Here the strain along [111] under uniaxial stress is varied until the calculated transverse strain of YPtBi (half-Heusler) lies within 0.06 % of −0.44 %. All runs use optB88-vdW in SIESTA. Runs are possible only at the following settings: -2, -1, +1 and +2 %.

At −2 %, the starting point, the result is 0.63 %. It is known that a crystal that is stretched in one direction usually shrinks across it. With the value so far too high, the workflow continues on the side this indicates and calculates +1 %, which yields −0.31 %. Since the last change helped but fell short, the setting is pushed further to +2 %. The result there is −0.59 %. The search ends without a setting that satisfies the tolerance. Its best result comes from +1 %, at −0.31 %. Since the target of −0.44 % falls between the values for the adjacent settings +1 % and +2 %, a linear estimate between them puts the matching setting near +1.5 %.